The pressure required for CuAg2Sn (P-6m2) to have a lattice parameter c of 17.5389 Å, within a tolerance of 0.0300 Å, is found through a series of r2SCAN calculations in VASP. Calculations are available only at the settings 0, 4, 8 and 12 GPa.

A first calculation at 0 GPa yields 17.9681 Å. The value obtained so far is too high. Since pressure usually shortens the lattice parameters, the next run uses 8 GPa, which gives 17.5985 Å. The value moved toward the target without reaching it, and the search continues further at 12 GPa, which gives 17.4532 Å. No setting in the available range achieves the target of 17.5389 Å within the tolerance. The results for 8 GPa and 12 GPa, which are neighbours, lie on either side of it. The nearer of the two is 8 GPa, at 17.5985 Å, and a straight line through both results crosses the target at approximately 9.6 GPa.

The runs are summarized below in the sequence in which they were made.

| pressure (GPa) | c (Å) |
|---|---|
| 0 | 17.9681 |
| 8 | 17.5985 |
| 12 | 17.4532 |